## A numerical search through potassium-doped crystals for a wanted substitution energy

Aim: a crystal among 14 potassium-doped crystals with a substitution energy of 1.639 eV, within 0.070 eV. Method: PET-MAD-S 1.6 in UPET, one candidate at a time. Known values of the distance to the site's neighbours, from earlier calculations, for each candidate:

```
candidate    crystal structure                     defect  mean distance to neighbours (Å)
Rb2TeBr6                 Fm-3m  K-doped, cell of 36 atoms                            3.811
BaPd2As2                I4/mmm  K-doped, cell of 25 atoms                            3.509
BaAl4                   I4/mmm  K-doped, cell of 25 atoms                            3.556
SrCd                 CsCl type  K-doped, cell of 32 atoms                            3.558
Rb4Au7Sn2                 R-3m  K-doped, cell of 26 atoms                            3.871
RbCu4S3                 P4/mmm  K-doped, cell of 32 atoms                            3.661
Rb2SnBr6                 Fm-3m  K-doped, cell of 36 atoms                            3.768
LaPd2Sb2                P4/nmm  K-doped, cell of 30 atoms                            3.609
BaGa6Ir                 P4/mmm  K-doped, cell of 32 atoms                            3.434
Cs2P3                     Fmmm  K-doped, cell of 30 atoms                            3.521
SrCu4As2                  R-3m  K-doped, cell of 28 atoms                            3.393
Cs2LiIrC6N6              Fm-3m  K-doped, cell of 32 atoms                            3.830
Ba2SrSi6                   P-1  K-doped, cell of 36 atoms                            3.702
SrSi2                 I4_1/amd  K-doped, cell of 30 atoms                            3.339
```

Earlier results for potassium-doped crystals show that those with a larger distance to the site's neighbours mostly have a lower substitution energy. I use this to guide the choice of the next candidate. My first calculation is for K-doped RbCu4S3. It gives 0.023 eV. The last value is too low. I continue with K-doped SrSi2, whose distance to the site's neighbours of 3.339 Å is smaller, and get 1.601 eV. That matches the target of 1.639 eV within the tolerance, and I stop after two runs.